Calculations with PBE in GPAW were used to find the biaxial strain in the (010) plane that brought the band gap of Cs2Pb2I3Br3 (Cmmm) to 1.48 eV, within 0.01 eV. Geometry: relaxed with PBEsol prior to the calculations recorded here. We could run the calculations at -0.75, 0, +0.75 and +1.5 %, and at no other settings.

Started at 0 %. Result: 1.32 eV. Too low. With only one point the direction was not known, so a second run followed at -0.75 %, giving 1.24 eV.

From a straight line through the last two points, the target lay at about +1.50 %. At +1.5 %, the nearest available setting, the result was 1.48 eV. The result lay within the tolerance, so the search stopped there.